The question was which of 14 crystals that contain gallium had an effective hole mass of 0.217 mₑ, within 0.030 mₑ. It was answered by rSCAN calculations in GPAW, one candidate after another.

The minimum direct gap of each candidate was known from earlier calculations and is listed below.

```
candidate	structure	minimum direct gap (eV)
Ga5InAs6	P3m1	0.4
LiGaS2	I-42d	3.5
Al2GaInN4	P3m1	1.7
GaB5As6	Pmm2	0.7
YGaN2	P-4m2	2.2
LuGaO3	cubic perovskite	4.3
AlGa3P4	P3m1	1.9
AlGa2SbAs2	I-4m2	0.7
AlGa2As2P	I-4m2	1.8
Ga2AsP	Cm	1.5
AlGa3P4	Amm2	2.0
ScAl2GaN4	P3m1	3.5
AlGaAsP	Pmm2	1.8
YGaO3	cubic perovskite	3.9
```

Earlier results for crystals that contain gallium showed that those with a larger minimum direct gap mostly had a larger effective hole mass. This guided the choice of candidates.

The search started from AlGa2SbAs2, which gave 0.132 mₑ. The result was below the target, and the next candidate was chosen with a larger minimum direct gap. This was Al2GaInN4 (1.7 eV), which gave 0.713 mₑ. Being too high, this pointed to a crystal with a smaller minimum direct gap. The choice was Ga2AsP, with 1.5 eV, and it gave 0.203 mₑ. This was the crystal that had been looked for, and the search ended after three runs.